## Selection of crystals of space group P-6m2 that contain ruthenium by volume per atom

This entry searches 9 crystals of space group P-6m2 that contain ruthenium for a volume per atom of 13.5 Å³, within 0.1 Å³. Each candidate is calculated in turn with PBE in VASP 6.6.1. For all candidates, the mean atomic mass is known in advance. It is listed here.

```
candidate   mean atomic mass (u)
Zn5Co3Ru2                  70.58
Co3Cu5Ru2                  69.67
TaRuN2                     77.51
NiRu11                     97.54
Ru4WMo3                   109.50
CdAu2Ru2Ge                130.19
IrRu                      146.64
TiTaRu2                   107.74
Co3Ru3WMo                  94.97
```

For crystals of space group P-6m2 that contain ruthenium, the mean atomic mass and the volume per atom mostly rise together. Earlier results show this. The choice of the next candidate follows it.

Starting with Co3Ru3WMo gives 13.0 Å³. Too low. NiRu11 is chosen next for its higher mean atomic mass of 97.54 u. The result is 13.6 Å³. This crystal is the one sought. The search ends.